The question here is which of 11 crystals of space group P3m1 has an elastic constant C44 of 28 GPa, within 4 GPa. The elastic constant C44 was calculated with SevenNet-l3i5 in SevenNet 0.13.0, for one candidate at a time.

For each candidate, the mean nearest-neighbour distance is already known from earlier calculations, as listed below.

```
candidate    mean nearest-neighbour distance (Å)
Ti3Nb3Si2C4                                 2.25
NbCrSi3C5                                   1.92
YGaN2                                       2.04
MgCd2S3                                     2.52
Ta2VCN2                                     2.17
HgPbTe2                                     2.96
Zn2CdHg3Te6                                 2.79
Si3GeSn2                                    2.49
Nb5MoC3N3                                   2.20
Cd5HgSe3S3                                  2.61
Nb3VCN3                                     2.19
```

For crystals of space group P3m1, earlier results indicate that the elastic constant C44 is mostly lower where the mean nearest-neighbour distance is larger. The choice of candidates follows this trend.

For the first candidate, Zn2CdHg3Te6, the calculation yields an elastic constant C44 of 12 GPa. The value lies below the target. A crystal with a smaller mean nearest-neighbour distance is therefore next: Cd5HgSe3S3, whose mean nearest-neighbour distance is 2.61 Å. It gives 13 GPa. Since the result is too low, we moved to a smaller mean nearest-neighbour distance and calculated Si3GeSn2 (2.49 Å), obtaining 26 GPa. This crystal satisfies the target of 28 GPa, which ends the search.